Using LDA in SIESTA, we determine the biaxial strain in the (001) plane at which Zn5TeSe3S (Imm2) attains a mean nearest-neighbour distance of 2.4458 Å, to within 0.0010 Å. We compute this quantity only at -1.5, 0, +1.5 and +3 %.

Starting at 0 %, we obtain a value of 2.4265 Å. Because stretching a crystal usually moves its atoms apart and the present value is too low, we choose +1.5 % as the next setting. It gives 2.4359 Å. The straight line through the two most recent points crosses the target at roughly +3.1 %. Running at +3 %, as close as the settings allow, gives 2.4454 Å. This result lies within the tolerance, and the search ends.